The task is to find, among 9 films with (010) faces that contain nitrogen, a crystal whose work function is 2.053 eV within 0.070 eV. We use r2SCAN in VASP and calculate one candidate after the other. For each candidate, the mean nearest-neighbour distance is known from earlier calculations, as shown in the table.

| candidate | crystal structure | film | mean nearest-neighbour distance (Å) |
|---|---|---|---|
| HfTi4N5(010) | Immm | 8.6 Å | 2.08 |
| Ti2NbCN2(010) | Imm2 | 4.3 Å | 2.07 |
| Zr2Hf3N5(010) | Immm | 9.0 Å | 2.18 |
| ZrHf4N5(010) | Immm | 6.8 Å | 2.19 |
| ZrTiNbN3(010) | Imm2 | 6.6 Å | 2.12 |
| Ti2Mo2CN(010) | Imm2 | 4.2 Å | 2.05 |
| Ti3CN2(010) | Cmmm | 19.1 Å | 2.10 |
| TiMo3N2(010) | Imm2 | 8.4 Å | 2.07 |
| Zr3HfNbN5(010) | Imm2 | 4.5 Å | 2.19 |

To choose the next candidate, we use a trend seen in earlier results for films with (010) faces that contain nitrogen: those with a larger mean nearest-neighbour distance mostly have a smaller work function.

The first candidate is TiMo3N2(010), and its work function comes out as 3.862 eV.

Too high. Next is ZrHf4N5(010), whose mean nearest-neighbour distance is larger, at 2.19 Å. Its result is 2.103 eV.

This lies within the tolerance of the target, so we have found our crystal.